# Searching crystals of four elements for a target Debye temperature

We screen 13 crystals of four elements for a Debye temperature of 601 K, with a tolerance of 20 K. Each calculation uses LDA in SIESTA and treats a single candidate. For each candidate, the volume per atom is known from previous calculations. These values are shown below.

```
candidate	structure	volume per atom (Å³)
Zn2SiSnP4	I-4	20.120
YSc2InN4	P4/mmm	12.168
In3CuP2Te2	P-4m2	26.968
Mg2ZnCdO4	R-3m	10.008
CdHgSeS	P3m1	26.158
CaAg2GeO4	I-42m	14.616
MgCd2HgTe4	I-4	33.223
Mg4HfSiO8	F-43m	10.240
ZnCd3Te2S2	Cmm2	26.385
ZnCdHgSe3	P3m1	25.376
MgZnAsI	P3m1	27.859
LiAgSnN2	P-4m2	13.541
Ba2ZrTaO6	Fm-3m	13.755
```

Earlier results for crystals of four elements show that a larger volume per atom mostly goes with a lower Debye temperature. This trend guides the choice of candidates.

We compute LiAgSnN2 first and obtain 372 K. Since the value is below the target, we try Mg2ZnCdO4, with a smaller volume per atom of 10.008 Å³. This gives 612 K. With this result inside the tolerance, the search identifies this crystal and stops.